Search among crystals that contain selenium for a given density

Which of 12 crystals that contain selenium has a density of 4.97 g/cm³, within 0.10 g/cm³? Candidates are calculated one after another with PBE, run in VASP 6.6.1.

The candidates, with their known mean atomic mass:

| candidate | structure | mean atomic mass (u) |
|---|---|---|
| TaAu3Se3S | R3m | 130 |
| Zn5CdSe2S4 | P3m1 | 60 |
| In2CdSe4 | Ama2 | 94 |
| LaTaSe4 | Cmc2_1 | 106 |
| Zn2Cd6Se5S3 | Cm | 81 |
| ZnAl2Se4 | spinel | 62 |
| Hg4TeSeS2 | R3m | 134 |
| ZnHgSeS | Pmm2 | 94 |
| ZnHgSe2 | R3m | 106 |
| ZrPbSeO2 | P4/mmm | 82 |
| MgZnCd2Te3Se | Pmm2 | 97 |
| Pb4Te2SeS | P4/mmm | 149 |

The choice was guided by earlier results for crystals that contain selenium: where the mean atomic mass is higher, the density is mostly higher as well.

1. First candidate: ZnHgSe2. Result: 6.50 g/cm³.
2. To bring the result down, ZnAl2Se4 is calculated next, with a lower mean atomic mass of 62 u. It gives 4.73 g/cm³.
3. To bring the result up, ZrPbSeO2 is calculated next, with a higher mean atomic mass of 82 u. It gives 7.03 g/cm³.
4. Since the last value exceeds the target, a candidate with a lower mean atomic mass is chosen. Zn2Cd6Se5S3 (81 u) gives 5.01 g/cm³.

With this, a crystal matching the target of 4.97 g/cm³ is identified. The search ends here.